The question considered here is at which pressure the change in volume per atom of Ni3Cu3Sn2 (R-3m) reaches -6.2 %, to within 0.2 %. It is answered by calculations with PBE in VASP. It should be understood that results can be obtained solely at 2.5, 5, 7.5 and 10 GPa.

Starting at 7.5 GPa, one obtains -4.7 %. This is too high. Since a single run does not show in which direction to proceed, a second run is made at 10 GPa. It gives -6.1 %. This value lies within the tolerance, so no further runs are needed.